We search among 11 crystals of two elements for one with a shear modulus of 97.7 GPa within 3.0 GPa, computing one candidate after the other with PET-OMat-S in UPET. From earlier calculations we already know the mean nearest-neighbour distance of every candidate. The table collects these values.

```json
[
  {"candidate": "BaSn2", "structure": "P-3m1", "mean nearest-neighbour distance (Å)": 3.18},
  {"candidate": "AlMo3", "structure": "Pm-3n", "mean nearest-neighbour distance (Å)": 2.55},
  {"candidate": "Co9Rh", "structure": "Amm2", "mean nearest-neighbour distance (Å)": 2.47},
  {"candidate": "Co7Ir3", "structure": "P3m1", "mean nearest-neighbour distance (Å)": 2.51},
  {"candidate": "PtSb", "structure": "NiAs type", "mean nearest-neighbour distance (Å)": 2.80},
  {"candidate": "BaHg", "structure": "CsCl type", "mean nearest-neighbour distance (Å)": 3.66},
  {"candidate": "NbAg4", "structure": "I4/m", "mean nearest-neighbour distance (Å)": 2.90},
  {"candidate": "GaP", "structure": "R-3m", "mean nearest-neighbour distance (Å)": 2.31},
  {"candidate": "InTe", "structure": "CsCl type", "mean nearest-neighbour distance (Å)": 3.35},
  {"candidate": "MgCu2", "structure": "P6/mmm", "mean nearest-neighbour distance (Å)": 2.56},
  {"candidate": "CoGe2", "structure": "fluorite", "mean nearest-neighbour distance (Å)": 2.45}
]
```

We let earlier results guide the choice: for crystals of two elements, the shear modulus is mostly lower where the mean nearest-neighbour distance is larger.

The search begins with BaHg and obtains 13.8 GPa. The result falls short of the target. Next comes AlMo3, whose mean nearest-neighbour distance is smaller at 2.55 Å, and it yields 96.7 GPa. With this the target 97.7 GPa is reached, and this crystal is our answer. The search uses two runs.